The aim was an electron affinity of 4.99 eV for HgSe (zinc blende), to within 0.02 eV, by adjusting the thickness of a film with (110) faces. The calculations used r2SCAN+D3(BJ) in VASP 6.6.1. The crystal structures had been relaxed with PBEsol before these calculations. Runs are possible at 6.6, 8.8, 10.9 and 13.1 Å and at no other settings.

At 10.9 Å, the calculation gives 4.90 eV. This falls short of the target. To find out which direction raises it, a second run at 6.6 Å was made, giving 4.53 eV. Since the previous step went the wrong way, 13.1 Å was tried next and gave 5.00 eV. That is close enough to the target of 4.99 eV, and the search concludes after three runs.